Target density for Co9S8 (Fm-3m): search over biaxial strain in the (110) plane

Calculations with MACE-MPA-0 in MACE are used to determine the biaxial strain in the (110) plane at which the density of Co9S8 (Fm-3m) equals 5.51 g/cm³, within 0.01 g/cm³. Runs can be performed at -1.5, -0.75, 0, +0.75 and +1.5 %, and at no other setting.

A first calculation at 0 % gives 5.54 g/cm³.

It is known that stretching a crystal usually lowers its density. As the value was too high, the search moved to +1.5 %, and the result was 5.46 g/cm³.

Linear estimation from the last two runs places the target near +0.56 %. The closest available setting, +0.75 %, gives 5.50 g/cm³.

This meets the target within the tolerance. In total, three runs were needed.